### A search through films with (100) faces for a wanted value of ionisation energy

The task is to find, among 11 films with (100) faces, one whose ionisation energy is 4.9 eV to within 0.2 eV. Each candidate is calculated in turn with PBEsol in VASP. Earlier calculations give the band gap of each candidate, listed in the table below.

```
candidate,crystal structure,film,band gap (eV)
Al2Ga2SbP2Cl3(100),–,"10 Å, Sb at the surface",1.3
Ga2InAs2P(100),Imm2,4.1 Å,1.6
ScInO3(100),C2/m,17.2 Å,2.1
CaPbH4(100),Pmn2_1,5.4 Å,0.9
SnO2(100),P4_2/mnm,11.9 Å,1.4
AlGa2P3(100),Imm2,3.9 Å,1.9
CaLi2SiO4(100),I-42m,7.6 Å,3.7
Zn2AgBO4(100),I-42m,11.8 Å,0.7
HfTiO4(100),C2,9.7 Å,3.0
LaCuSO(100),P4/nmm,5.9 Å,0.9
Hg5Te4S(100),Imm2,6.8 Å,0.8
```

For films with (100) faces, earlier results suggest that the ionisation energy tends to be higher when the band gap is larger. We let this guide the search.

1. For the first candidate, HfTiO4(100), we obtain an ionisation energy of 7.7 eV.
2. The result is above the target. The next candidate should have a smaller band gap, so we take SnO2(100) (1.4 eV) and obtain 8.1 eV.
3. Contrary to the rule of thumb, SnO2(100) takes us further from the target. Other factors besides the band gap must play a role, and we carry on. We are above the target, so we move to Hg5Te4S(100), with a smaller band gap of 0.8 eV. Its result is 5.0 eV.

The result fits the target of 4.9 eV, so this is the crystal we wanted. In all, the search took three runs.